This part of the data set records a search for the pressure that brings the density of states near the Fermi level of Y (hcp) to 1.856 states/eV per atom, to within 0.005 states/eV per atom, using calculations with PW91 in FLEUR MaX-R8.1. Structural relaxation was done in a separate, earlier step with PBEsol, and the values here were computed on the resulting structures. Calculations in this data set can be run only at 0, 1, 2 and 4 GPa, and no intermediate settings are available.

The first run, at 2 GPa, gives 1.911 states/eV per atom. The value is above the target. Since one run alone does not tell in which direction to go, a second one follows at 1 GPa, giving 1.932 states/eV per atom.

A linear estimate from the last two runs places the target near 4.6 GPa, so the next run is made at the nearest available setting, 4 GPa. It yields 1.853 states/eV per atom. With this the search was complete, since the result is within the tolerance.